A target minimum direct gap among crystals that contain antimony

This section searches 11 crystals that contain antimony for a minimum direct gap of 0.799 eV, with a tolerance of 0.040 eV. Each candidate is calculated in turn with rev-vdW-DF2 using VASP.

The table below lists the mean nearest-neighbour distance of every candidate, taken from earlier calculations.

```
candidate   structure  mean nearest-neighbour distance (Å)
GeBi3SbTe7       P3m1                                 3.07
SbAsO4         P2_1/m                                 1.77
Sc2BiSbTe6         Pm                                 2.94
Y2GeSb2Te7       P3m1                                 3.01
BiSb3Te3S3         Cm                                 2.86
ScAlSb2O6        Pmm2                                 1.95
Sb2Se3           Pnma                                 2.70
BiSbS3           P3m1                                 2.75
Sb4Se3S3       Pmc2_1                                 2.63
GeSnSb2Te5        R3m                                 2.99
SbSeI            Pnma                                 2.83
```

Among crystals that contain antimony, a larger mean nearest-neighbour distance mostly goes with a smaller value of minimum direct gap, according to earlier results. The search makes use of this.

The calculation for SbAsO4, taken first, yields 3.204 eV.

The result lies above the target. The search therefore moves to GeSnSb2Te5, whose mean nearest-neighbour distance is larger at 2.99 Å, and obtains 0.261 eV.

A linear estimate from the last two results puts the target near a mean nearest-neighbour distance of 2.77 Å. The nearest remaining candidate is BiSbS3 (2.75 Å), which yields 0.557 eV.

From a linear estimate, the target corresponds to a mean nearest-neighbour distance of about 2.55 Å. The search continues with Sb4Se3S3, whose mean nearest-neighbour distance of 2.63 Å is nearest, and obtains 0.940 eV.

A straight line through the last two results places the target at a mean nearest-neighbour distance of about 2.67 Å. Of the remaining candidates, Sb2Se3 comes closest with 2.70 Å, and it gives 0.788 eV.

With this result the search for a crystal matching 0.799 eV is complete.